### Screening crystals of space group P-4m2 for a prescribed maximum atomic spin moment

The aim is to find, among 11 crystals of space group P-4m2, a crystal whose maximum atomic spin moment equals 2.4 μB to within 0.1 μB. Candidates are evaluated successively by LDA calculations with GPAW. The crystal structures entering these calculations had been optimized with PBEsol.

Earlier calculations provide the density of states near the Fermi level for every candidate, as summarised in the following table.

\begin{tabular}{lr}
\hline
candidate & DOS within 0.2 eV of the Fermi level (states/eV per atom) \\
\hline
Fe2Co3Cu3 & 0.73 \\
MnFeCo3Ni3 & 1.25 \\
Co3Pd3PtW & 0.91 \\
Fe3Pd3Pt2 & 1.00 \\
Cr3Fe3Ni2P2 & 1.11 \\
Mn2CuAgSb2 & 0.61 \\
Zr2FeBiTe2 & 0.90 \\
Co3Ni3Ru2 & 1.62 \\
VGe2Sn & 0.79 \\
CrCuTe2 & 0.50 \\
Co3Ni3PtW & 1.16 \\
\hline
\end{tabular}

The choice of the next candidate is informed by earlier results for crystals of space group P-4m2, in which the maximum atomic spin moment tends to be smaller where the density of states near the Fermi level is higher.

For the first candidate, CrCuTe2, the calculation yields 2.9 μB. This result is too high, so a crystal with a higher density of states near the Fermi level is chosen next: Fe2Co3Cu3, with a density of states near the Fermi level of 0.73 states/eV per atom. It gives 2.5 μB. This identifies the crystal sought, and no further candidates need to be examined.